For a set of 12 crystals of space group Pm, the task is to find one with a density of 3.118 g/cm³, within 0.300 g/cm³. Candidates are calculated one by one with PBEsol in SIESTA. The following table gives the known mean atomic mass of each candidate.

\begin{tabular}{lr}
\hline
candidate & mean atomic mass (u) \\
\hline
Na2H2IN & 31.5 \\
Zn3CdSe4 & 78.1 \\
HfTiV2Si4 & 55.1 \\
ZrNi2PtSi4 & 64.5 \\
Ni2PdPtSiGe3 & 83.1 \\
ZrTi3Si3Ge & 49.0 \\
PdPt3Si3Ge & 106.1 \\
HfTi2NiSi4 & 55.7 \\
GaSbAsN & 70.1 \\
HfGeSn4N8 & 59.9 \\
Ag2PdSn & 110.2 \\
Li8H6BrClO6 & 12.4 \\
\hline
\end{tabular}

Among crystals of space group Pm, a higher mean atomic mass has mostly come with a higher density in earlier results. The search used this to decide which candidate to try.

Ni2PdPtSiGe3 is calculated first, with a result of 9.602 g/cm³.

Since the value is too high, the next candidate is Na2H2IN, with a lower mean atomic mass of 31.5 u. Its result is 3.121 g/cm³.

This crystal meets the target within the tolerance, which ended the search after two runs.